### Target band gap for LiBiBr2Cl2 (Cmmm): search over number of layers

The aim is to find the number of layers at which LiBiBr2Cl2 (Cmmm) has a band gap of 3.037 eV, to within 0.010 eV. Calculations use r2SCAN+rVV10 in the unnamed code. We can run the calculation at 1, 2, 3 and 5 layers, but not at any other setting.

The search begins at 1 layer, which gives 3.441 eV. Run one was made at the edge of the available settings. Its value was too high, which leaves settings on one side only. Setting 2 layers comes next and gives 3.207 eV.

The last step went the right way but not far enough, so we continue to 3 layers. It gives 3.036 eV. With this, the target is met and the search is complete.